### Dependence of the in-plane stress of HfVO4 (P-42_1m) on biaxial strain in the (001) plane

The search determines the biaxial strain in the (001) plane at which the in-plane stress of HfVO4 (P-42_1m) reaches −6.601 GPa to within 0.500 GPa, using MACE-MPA-0 calculations in MACE. The computed data cover only the settings -2, -1, +1 and +2 %.

Run one, at −1 %, gives −3.255 GPa.

The value so far is too high. Since more stretching needs more tensile stress, the next run uses −2 %, which gives −6.606 GPa. The target of −6.601 GPa is thus met within the tolerance.